**Mean nearest-neighbour distance of TaNbSe3 (P2_1/m) as a function of pressure**

Calculations with PBE in GPAW are used to identify the pressure that brings the mean nearest-neighbour distance of TaNbSe3 (P2_1/m) to 2.561 Å, within 0.001 Å. Calculations can be performed only at the following settings: 0, 2, 4 and 6 GPa.

A first calculation is carried out at 0 GPa and returns 2.585 Å.

It is known that pressure usually brings the atoms closer together. As the value at this stage is too high, the search proceeds to 4 GPa, which gives 2.568 Å.

A straight line fitted to the last two values meets the target at approximately 5.6 GPa. The run at 6 GPa, the setting closest to this estimate, returns 2.561 Å.

The target is thereby reached within the tolerance, and the search closes after three runs.